Sought: a crystal among 16 crystals that contain germanium whose mean nearest-neighbour distance is 1.93 Å, within 0.02 Å. The mean nearest-neighbour distance is obtained with SevenNet-0+D3(BJ) in SevenNet 0.13.0, for one candidate at a time.

The following table gives the known mean atomic mass of each candidate.

```json
[
  {"candidate": "Ge2SiN4 (Imma)", "mean atomic mass (u)": 32.8},
  {"candidate": "Si2GeN4 (Cc)", "mean atomic mass (u)": 26.4},
  {"candidate": "LaNbGe2O6 (Amm2)", "mean atomic mass (u)": 47.3},
  {"candidate": "ZrGePb2O6 (Amm2)", "mean atomic mass (u)": 67.4},
  {"candidate": "SiGeO4 (P2_1/c)", "mean atomic mass (u)": 27.5},
  {"candidate": "ZrHfGe2O8 (I-4)", "mean atomic mass (u)": 45.2},
  {"candidate": "SiGeO4 (R-3m)", "mean atomic mass (u)": 27.5},
  {"candidate": "Li2Ge2O5 (Ccc2)", "mean atomic mass (u)": 26.6},
  {"candidate": "Hf4SiGeSn2O16 (Pmmm)", "mean atomic mass (u)": 54.5},
  {"candidate": "SiGe3O8 (P2)", "mean atomic mass (u)": 31.2},
  {"candidate": "SiGeO4 (P6_3mc)", "mean atomic mass (u)": 27.5},
  {"candidate": "Li4Si3GeO10 (P1)", "mean atomic mass (u)": 19.1},
  {"candidate": "Si3GeO8 (P312)", "mean atomic mass (u)": 23.7},
  {"candidate": "Si3GeO8 (P3)", "mean atomic mass (u)": 23.7},
  {"candidate": "Cs2GePbCl6 (Fm-3m)", "mean atomic mass (u)": 75.8},
  {"candidate": "SiGeN2O (Cc)", "mean atomic mass (u)": 28.9}
]
```

Earlier results for crystals that contain germanium show that those with a higher mean atomic mass mostly have a larger mean nearest-neighbour distance. This was used to guide the choice of candidates. For the first candidate, Si2GeN4, a value of 1.75 Å is found. Since the value is too low, a candidate with a higher mean atomic mass is chosen. Ge2SiN4 (32.8 u) gives 1.90 Å. With the result too low, ZrHfGe2O8 is taken next, as its mean atomic mass of 45.2 u is higher. It gives 1.85 Å. For ZrHfGe2O8, the value moves away from the target, which shows that the mean atomic mass is not the only factor. The search is continued nonetheless. A crystal with a higher mean atomic mass is required, as the last value is too low. LaNbGe2O6, whose mean atomic mass is 47.3 u, yields 1.93 Å. The target of 1.93 Å is matched within the tolerance by this crystal, and the search was closed after four runs.